Calculations with SevenNet-0 in SevenNet are used to answer one question: at which pressure does Cr3Si (Pm-3n) reach a volume per atom of 11.52 Å³, within 0.04 Å³? Only a fixed set of settings can be run: 0, 4, 8 and 16 GPa.

A first calculation at 16 GPa gives 10.79 Å³. Here the result is too low. Since pressure lowers the volume per atom, we can tell where to look rather than guess. The next run uses 4 GPa, and it yields 11.31 Å³. The last two runs define a straight line. It meets the target at about −0.8 GPa, so we take the nearest setting, 0 GPa. The result is 11.53 Å³. The result lies within the tolerance, so no further runs are needed.

Here are all the runs from this text, set out in order. The first row is the first run made.

| pressure (GPa) | volume per atom (Å³) |
|---|---|
| 16 | 10.79 |
| 4 | 11.31 |
| 0 | 11.53 |